This search looks for the pressure at which the lattice parameter c of MoB2 (P6/mmm) equals 3.2636 Å within 0.0030 Å. Each run is a PBEsol calculation in the unnamed plane-wave code. Runs are possible at 0, 4, 8, 12 and 16 GPa, and at no settings outside this list.

At 0 GPa, the first calculation yields 3.2816 Å. At this point the result was too high. It is known that pressure usually shortens the lattice parameters, so the next run used 8 GPa and gave 3.2482 Å. A linear estimate from the last two runs puts the target near 4.3 GPa, so I run at 4 GPa, the closest setting available. It gives 3.2644 Å. The search is complete after three runs, as the result falls within the tolerance.

All runs described so far are summarized below, listed in the order they were made.

```
pressure (GPa)   c (Å)
0               3.2816
8               3.2482
4               3.2644
```